In this example, the share of Mg replaced by Cd is sought at which the transverse speed of sound of MgO (rock salt) reaches 3.182 km/s, within 0.100 km/s. The question is answered by calculations with PBEsol in VASP 6.6.1. The choice of settings is limited, since a run can be set up only at 0, 25, 50, 75 and 100 %.

The search is started at 25 %, where 4.298 km/s is obtained. So far the value is too high. One run is not enough to show which way to go, so the calculation is repeated at 0 %, giving 5.964 km/s. The next setting is found with a straight line through the last two runs, which meets the target at about 42 %. At 50 %, the nearest setting available, a value of 3.414 km/s is obtained. The last step went in the right direction but not far enough. The next run is therefore made further on, at 75 %, and gives 2.857 km/s. The target of 3.182 km/s lies between the results for the neighbouring settings 50 % and 75 %, but neither result is within the tolerance. No setting meets the target. The closest is 50 %, with 3.414 km/s. A straight line between the two results reaches the target at about 60 %.